The question for MnCo4Ni3 (P-4m2) is at which biaxial strain in the (100) plane its volume per atom reaches 11.05 Å³, within 0.01 Å³. We are answering it with MEAM calculations in LAMMPS. We can carry out the calculations at -1.6, -0.8, 0, +0.8 and +1.6 %, and at no other settings.

Starting from 0 %, we get 11.13 Å³.

Our current value is too high, and stretching a crystal usually gives it more volume. That tells us which side to search, so the next setting was −0.8 %, giving 11.05 Å³.

That is within the tolerance, so the search ends here after two runs.